### Target in-plane stress for AlCuTe2 (I-42d), varying the biaxial strain in the (100) plane

This search looks for the biaxial strain in the (100) plane that brings the in-plane stress of AlCuTe2 (I-42d) to -2.5 GPa, within 0.2 GPa, using PBEsol in the unnamed code. Possible settings: -3, -1.5, +1.5 and +3 % only.

First run at +3 % gives 2.0 GPa. More stretching needs more tensile stress. With the current value too high, that points to +1.5 %, which gives 1.0 GPa. Drawing a straight line through the last two results puts the target near -3.8 %. Next run at -3 %, the nearest available, gives -2.4 GPa. This is within the tolerance, so the search ends.